Which of 12 crystals that contain sulfur has a minimum direct gap of 3.030 eV, within 0.080 eV? The minimum direct gap is calculated with HSE03 in VASP, one candidate at a time. Structural relaxation had been carried out earlier with PBE, not with the method of these calculations.

For all candidates the mean atomic mass is known in advance, as listed here.

| candidate | mean atomic mass (u) |
|---|---|
| CdBiS2Br (C2/m) | 93 |
| ZnS (P6_3mc) | 49 |
| Mg3CdTe3S (Pmm2) | 75 |
| Pb3Te2S (P-3m1) | 151 |
| CdZnS2 (R3m) | 60 |
| Zn3TeS2 (I-4m2) | 65 |
| La2CdS4 (I-42d) | 74 |
| Li2S (antifluorite) | 15 |
| AlAgSeS (Cc) | 61 |
| Na3PSe2S2 (Fmm2) | 40 |
| ReTeS (F-43m) | 115 |
| CuBiS2 (Pnma) | 84 |

The choice is guided by earlier results for crystals that contain sulfur: in these, a higher mean atomic mass mostly accompanies a smaller minimum direct gap.

Starting with Mg3CdTe3S, the result is 2.059 eV.

The result falls short of the target, so the search turns to a lower mean atomic mass. With ZnS, whose mean atomic mass is 49 u, the value is 3.048 eV.

The crystal therefore meets the requirement, and the search stops after two runs.